For SiC (zinc blende), the thickness of a hydrogen-capped film with (110) faces giving a minimum direct gap of 3.870 eV, with a tolerance of 0.040 eV, was searched for. The calculations were carried out at the HSE06@PBE level using GPAW. The geometries used were obtained from a preceding relaxation with PBE. Only the settings 4.6, 6.2, 7.7 and 9.3 Å can be used for the runs.

A first calculation was made at 7.7 Å, yielding 3.145 eV. The first value lies below the target. To establish which way to proceed, a second run was carried out at 4.6 Å. The result was 3.859 eV. The target of 3.870 eV is thus met within the tolerance, and the search is ended after two runs.